The question here is which pressure brings the density of SiC (R3m) to 3.479 g/cm³, within 0.010 g/cm³. I ran PET-OMAD-S in UPET to find it. The available runs cover 0, 5, 10 and 20 GPa and nothing in between.

At 0 GPa the result is 3.216 g/cm³. At this point the value was too low, and it is known that pressure raises the density. Following that, I tried 5 GPa, which gave 3.289 g/cm³.

By a linear estimate from the last two runs, the target lies near 18.0 GPa. I run the closest available setting, 20 GPa, and get 3.485 g/cm³. That is within the tolerance, so I ended the search here after three runs.